Screening crystals of three elements for a given maximum zone-centre phonon frequency without LO shift

Target: a maximum zone-centre phonon frequency without LO shift of 664.0 cm⁻¹, within 20.0 cm⁻¹. Candidates: 13 crystals of three elements. Method: PET-OMat-S in UPET 0.3.1, one candidate per run.

Each candidate has a bulk modulus from earlier calculations. These are listed below.

| candidate | bulk modulus (GPa) |
|---|---|
| CoWSi2 (P4/mmm) | 205 |
| Eu2AlHg (Heusler) | 34 |
| NbV2Ga (Ama2) | 152 |
| VNi2Si (Pmm2) | 195 |
| WMoC (I4_1md) | 267 |
| Ni3SeO6 (R3) | 160 |
| Ba2AlSb (Amm2) | 28 |
| TbYGa4 (P6/mmm) | 69 |
| AgAu2Sb (P-6m2) | 84 |
| HfNiSi2 (Pmma) | 135 |
| ZrTa2N3 (P-6) | 269 |
| HfWO5 (Pmc2_1) | 46 |
| Al2GaAs3 (P-3m1) | 74 |

Earlier results for crystals of three elements show that those with a higher bulk modulus mostly have a higher maximum zone-centre phonon frequency without LO shift. This guides the choice of candidates.

Run 1: VNi2Si, with a maximum zone-centre phonon frequency without LO shift of 332.7 cm⁻¹. This is too low, so the next candidate has a higher bulk modulus: ZrTa2N3, with 269 GPa. It gives 675.5 cm⁻¹. With this result inside the tolerance, the crystal is identified and the search is complete after two runs.